Search log for K3Ta3B2O12 (P-62m): which share of Ta replaced by Nb gives a lattice parameter a of 8.824 Å, with a tolerance of 0.001 Å? Each point is an r2SCAN calculation in VASP. Runs can be done at 0, 33.3, 66.7 and 100 % only.

Starting point 100 % yields 8.828 Å. With the starting run at the edge of the range and its value too high, all remaining candidates lie on one side. Result for 33.3 %: 8.819 Å. Fitting a straight line to the last pair of runs points to about 70 %. At 66.7 %, the nearest setting on offer, the result is 8.824 Å. Close enough to 8.824 Å. Done after three runs.

For reference, here are the runs above in the sequence they were carried out.

| share replaced (%) | a (Å) |
|---|---|
| 100 | 8.828 |
| 33.3 | 8.819 |
| 66.7 | 8.824 |